This search determined the strain along [100] under uniaxial stress at which the volume per atom of La2YO2 (I4/mmm) equalled 28.543 Å³ within 0.020 Å³, using PET-MAD-S 1.6 in UPET 0.3.1. At no setting other than 0, +1.2, +2.4 and +3.6 % was a run possible.

Starting at 0 %, the calculation returned 28.227 Å³.

It was known that stretching a crystal usually gives it more volume. As the value was too low, +2.4 % was chosen next, and it gave 28.427 Å³.

From the last two runs, a linear estimate placed the target at roughly +3.8 %. The nearest setting available was +3.6 %, which gave 28.529 Å³.

The target of 28.543 Å³ was thereby met within the tolerance, and the search ended after three runs.